Calculations with PBE in VASP were used to find the biaxial strain in the (0001) plane that brings the in-plane stress of Ni4Si3Ge (R3) to -2.51 GPa within 0.20 GPa. Within this data set, the setting takes the values -1, -0.5, +0.5 and +1 % only.

A first run was made at +1 %. It gives 2.24 GPa. Because more stretching needs more tensile stress and the present value is too high, setting +0.5 % was taken next. It gave 1.15 GPa. The last two results, connected by a straight line, meet the target at about -1.18 %. At -1 %, the closest available setting, the result is -2.46 GPa. With this result inside the tolerance, the search is complete. It required three runs.